### Crystals of two elements: selecting by density

Which of these 11 crystals of two elements has a density of 8.028 g/cm³, within 0.300 g/cm³? Each candidate is calculated in turn, with r2SCAN in VASP 6.6.1.

Known beforehand: the mean atomic mass of every candidate.

| candidate | structure | mean atomic mass (u) |
|---|---|---|
| MgBi2 | Cmcm | 147.42 |
| Li3As | Fm-3m | 23.94 |
| Pd7Sb | Fm-3m | 108.34 |
| Ni2Si | antifluorite | 48.49 |
| ZrGa3 | I4/mmm | 75.10 |
| ZnCd | Fd-3m | 88.89 |
| SrPd2 | cubic Laves | 100.15 |
| InTe | CsCl type | 121.21 |
| IrMo3 | Pm-3n | 120.02 |
| Al3Rh | Cu3Au type | 45.96 |
| MgS | P4_2/mnm | 28.18 |

Earlier results for crystals of two elements show a trend. Those with a higher mean atomic mass mostly have a higher density. This guides the choice.

The search begins with Li3As, whose density is 2.832 g/cm³. The result is below the target. So the next pick is SrPd2, with a higher mean atomic mass of 100.15 u. It gives 8.194 g/cm³. This is the crystal that was sought.